**Which pressure gives MoAsBr (R3m) the wanted lattice parameter a**

To find the pressure that gives MoAsBr (R3m) a lattice parameter a of 3.2218 Å within 0.0010 Å, I ran LDA calculations in VASP. Settings other than 0, 0.5, 1 and 2 GPa cannot be run.

The first setting is 2 GPa. The result is 3.2124 Å.

The value so far is too low. Since pressure usually shortens the lattice parameters, the next run was 0.5 GPa, which gave 3.2269 Å.

The linear estimate from the last two runs is about 1.03 GPa. The closest setting available is 1 GPa, giving 3.2219 Å.

That is within the tolerance of the target, so the search ends here.